The aim is to find the thickness of a film with (001) faces at which CaC2 (I4/mmm) has a band gap of 2.52 eV, to within 0.03 eV. The runs use r2SCAN in GPAW. The choice is limited to 6.3, 9.5, 12.7 and 15.8 Å. Settings in between can't be run.

A first run at 9.5 Å comes out at 2.13 eV.

The value is below the target. To see which way the setting acts, we try 6.3 Å and get 2.53 eV. Close enough to the target of 2.52 eV. The search ends after two runs.